Target: a volume per atom of 16.281 Å³ ± 0.010 Å³ for Li3Ga (Fm-3m). The setting varied is strain along [111] under uniaxial stress, and each run is a MACE-MPA-0 calculation in MACE. The available settings are limited to -1, -0.5, 0, +0.5 and +1 %.

A first calculation at 0 % returns 16.254 Å³. The current value is too low, and stretching a crystal usually gives it more volume. The search therefore continued with +0.5 %, which produced 16.324 Å³. No setting meets the target. The results for the neighbouring settings 0 % and +0.5 % lie either side of 16.281 Å³, but neither falls within the tolerance. The closer of the two is 0 %, at 16.254 Å³, and a straight line between them reaches 16.281 Å³ at about +0.19 %.